The goal is to find the biaxial strain in the (0001) plane that brings the density of Zn3TeSeS (P3m1) to 5.090 g/cm³, with a tolerance of 0.004 g/cm³. Each run is a Stillinger-Weber calculation in LAMMPS. The available runs cover -1.5, -1, -0.5 and 0 %, and no other settings.

Starting at −0.5 %, we obtain 5.062 g/cm³. At this point the result is too low, and stretching a crystal usually lowers its density. The search therefore continues with −1.5 %, which yields 5.117 g/cm³. Fitting a straight line through the last two runs gives about −1.01 % for the target. The next run is therefore at −1 %, the nearest available setting, and gives 5.090 g/cm³. The result is within the tolerance, and the search is finished after three runs.

Here are all of these runs together, in the order we carried them out.

```
strain (%)  density (g/cm³)
−0.5                  5.062
−1.5                  5.117
−1                    5.090
```